A density of 8.36 g/cm³, to within 0.30 g/cm³, is sought among 10 crystals of three elements. Each candidate in turn is calculated with optB88-vdW in VASP 6.6.1. For every candidate, the mean atomic mass is known in advance:

| candidate | mean atomic mass (u) |
|---|---|
| In2AsP (P-4m2) | 83.88 |
| SnPbC2 (P-4m2) | 87.48 |
| TiNbRu2 (Heusler) | 85.73 |
| Cu2PtRh (R3m) | 106.27 |
| Ga2SbAs (R3m) | 84.03 |
| NbSiC2 (P3m1) | 36.25 |
| Ge2Sn5C3 (P3m1) | 77.48 |
| GaAuSe2 (P3m1) | 106.16 |
| LaNi4Pt (Cmmm) | 94.79 |
| CoW4P (P4/mcc) | 137.54 |

In earlier results for crystals of three elements, a higher density was mostly found where the mean atomic mass was higher. This relation, limited to crystals of three elements, is used to select candidates.

For LaNi4Pt, the first candidate, the density comes out at 10.38 g/cm³.

Since the result exceeds the target, In2AsP is chosen next for its lower mean atomic mass of 83.88 u. Its value is 4.99 g/cm³.

A linear estimate from the last two results places the target at a mean atomic mass of about 90.70 u. The nearest remaining candidate is SnPbC2, at 87.48 u, which yields 8.19 g/cm³.

This crystal matches the target within the tolerance and is the one sought.